**Biaxial strain in the (100) plane required for a chosen minimum direct gap in Na4TeO5 (P-1)**

The aim is to find the biaxial strain in the (100) plane at which Na4TeO5 (P-1) has a minimum direct gap of 2.261 eV to within 0.009 eV, using PBE in VASP 6.6.1. Only -3.6, -2.4, -1.2 and 0 % can be used as settings for the runs.

The first run, at 0 %, gives 2.088 eV. The opening run used the end setting and fell short. Only one side of the range is left to try, so the next run uses -2.4 %, giving 2.207 eV. Linearly, the target should lie near -3.5 %. The closest setting available is -3.6 %, and it gives 2.259 eV. Close enough to 2.261 eV, so the search is complete.

Every run mentioned above appears in the table that follows, listed in order of calculation.

```
strain (%)  minimum direct gap (eV)
0                             2.088
-2.4                          2.207
-3.6                          2.259
```